This search runs through 15 crystals that contain aluminium one by one. It stops at an estimated Vickers hardness of 5.55 GPa, within 0.07 GPa. All calculations use GFN1-xTB in tblite 0.8.0.

Earlier calculations give the bulk modulus of each candidate:

| candidate | bulk modulus (GPa) |
|---|---|
| Al2Ga4As3P3 (Pm) | 62 |
| Al6AsP5 (C222) | 70 |
| Al6SbAsP4 (C222) | 69 |
| Al3GaIn2P6 (Cm) | 70 |
| AlGa3SbAs3 (R3m) | 58 |
| Al8As4P3N (R3m) | 69 |
| Al3As2P (P3m1) | 68 |
| AlGa2In2AsP4 (Cm) | 69 |
| Al2In3P5 (Imm2) | 69 |
| Al5InAs4P2 (Pmm2) | 68 |
| Al2Ga2InAs2P3 (Cm) | 68 |
| Al2Ga5SbAs6 (R3m) | 59 |
| Al3In4P7 (R3m) | 69 |
| AlGa4InAs5P (Cm) | 62 |
| Al3AsP2 (Imm2) | 69 |

Among crystals that contain aluminium, a higher bulk modulus mostly goes with a higher estimated Vickers hardness. Earlier results show this. The choice of candidate follows it.

The opening candidate, Al2Ga2InAs2P3, yields 4.95 GPa.

Too low. Al6AsP5, with a higher bulk modulus of 70 GPa, comes next. It yields 5.51 GPa.

This crystal meets the target of 5.55 GPa. The search stops.